Finding the biaxial strain in the (10-10) plane at which Ge2TeS (R3m) reaches a target band gap

In this protocol the biaxial strain in the (10-10) plane is varied until the band gap of Ge2TeS (R3m), calculated with PBEsol in GPAW, matches 0.312 eV within 0.006 eV. The setup permits computations at 0, +0.5, +1 and +1.5 %, and no further settings are included in the series.

At +1 %, the starting point of the search, the result is 0.233 eV. Since the value is too low and a single point cannot indicate which way to proceed, a second run at +0.5 % follows. It gives 0.258 eV. The change moved the value toward the target without reaching it. The next run is therefore made further on, at 0 %, and yields 0.315 eV. This lies within the tolerance around the target of 0.312 eV, so the search ends here after three runs. If the runs are interpolated, the setting at which the value is exactly 0.312 eV comes to about +0.026 %.

The runs described above are listed in the table below in the order in which they were carried out.

| strain (%) | band gap (eV) |
|---|---|
| 1 | 0.233 |
| 0.5 | 0.258 |
| 0 | 0.315 |